Which of 13 crystals of space group P3m1 that contain carbon has a formation energy of 0.8189 eV/atom, within 0.0800 eV/atom? To answer this, the formation energy is calculated with PET-OMAD-S in UPET 0.3.1 for one candidate after another.

The following table gives the volume per atom of the candidates, based on earlier calculations.

```
candidate    volume per atom (Å³)
HfWCN                      11.048
Ti8Al2C3N3                 11.424
HfTiWC3                    10.707
TaNbC                      13.711
TaVWC3                     10.008
Si7Sn3C2                   20.832
Si3Ge2SnC2                 16.741
Zr2Si4Ge3C3                17.409
HfWMoC3                    10.829
Ta2WSi3C6                  11.991
SnC                        15.939
TiNb2CN2                   10.318
Nb3VC2N2                   10.419
```

In earlier results for crystals of space group P3m1 that contain carbon, the volume per atom and the formation energy mostly rise together, so that a larger volume per atom tends to mean a higher formation energy. The candidates are picked with this in mind.

Starting with Si3Ge2SnC2, the calculated formation energy is 0.3378 eV/atom. This is too low, so the next candidate has a larger volume per atom: Si7Sn3C2, whose volume per atom is 20.832 Å³. It gives 0.7746 eV/atom. With this result, the search for a crystal near 0.8189 eV/atom is complete.